We searched 12 crystals of space group I4mm for a mean nearest-neighbour distance of 2.351 Å (tolerance 0.030 Å), calculating one candidate after another with MACE-MPA-0 in MACE. The candidates with their known mean atomic mass:

\begin{tabular}{lr}
\hline
candidate & mean atomic mass (u) \\
\hline
ZrWO5 & 51 \\
HfWO5 & 63 \\
ZrHfPb3O7 & 84 \\
VW4Si9Ge & 74 \\
ZrVMoN3 & 47 \\
BaPb3O4 & 103 \\
BaSr2CaSb2O & 87 \\
Ge5Te2SeS2 & 76 \\
RbLaTiO4 & 48 \\
Ca3ZrHfO7 & 42 \\
TaNbO5 & 51 \\
BaTiPbO4 & 65 \\
\hline
\end{tabular}

Among earlier results for crystals of space group I4mm, those with a higher mean atomic mass mostly have a larger mean nearest-neighbour distance, which guides the choice here.

We began with ZrWO5, which gives 1.901 Å. Too low. A higher mean atomic mass should help, so ZrHfPb3O7 (84 u) comes next, giving 2.187 Å. Linearly, the target should lie at a mean atomic mass of about 103 u. The nearest remaining crystal is BaPb3O4 (103 u), which gives 2.368 Å. That identifies the crystal sought, and no further candidates are needed.